The task is to find the biaxial strain in the (11-20) plane at which the minimum direct gap of Mg5HgSe2S4 (P3m1) reaches 1.499 eV, within 0.008 eV. Each run is an r2SCAN calculation in VASP 6.6.1. Calculations can be performed at -4.5, -3, -1.5 and 0 % only.

A first calculation at 0 % gives 1.653 eV. With the first run at an end of the range and its value too high, only one direction is left to explore. The workflow continues with -1.5 %: 1.615 eV. The last step went the right way but not far enough. The next run goes further, to -4.5 %, and gives 1.502 eV. That lies within the tolerance, which ends the search.